The question is simple to state: what strain along [001] under uniaxial stress gives Ti4C3N (Pm-3m) a density of 4.990 g/cm³, to within 0.007 g/cm³? Calculations with PET-MAD-S 1.6 in UPET provide the answer. The settings at which I am able to carry out runs are -1.5, 0, +1.5 and +3 %.

A run at +1.5 % comes first, and it yields 4.939 g/cm³.

My result is too low at this point. Since stretching a crystal usually lowers its density, the next setting should be 0 %. It gives 4.987 g/cm³.

The result is close enough to the target, so I end the search after two runs.